Adjusting the density of Se (P3_221) by pressure

At which pressure does Se (P3_221) have a density of 5.762 g/cm³, within 0.010 g/cm³? Calculations with LDA in CP2K provide the answer. Runs exist for 0, 0.5, 1 and 1.5 GPa and for no other settings, so the question has to be answered on this grid.

We start at 0 GPa and obtain 5.685 g/cm³. Our current result is too low. We know from physics that pressure raises the density. This points to 1 GPa as the next setting, and the calculation gives 5.836 g/cm³.

A straight line through the last two runs reaches the target at about 0.51 GPa. The nearest setting available is 0.5 GPa, which gives 5.764 g/cm³. This agrees with the target within the tolerance, which concludes the search.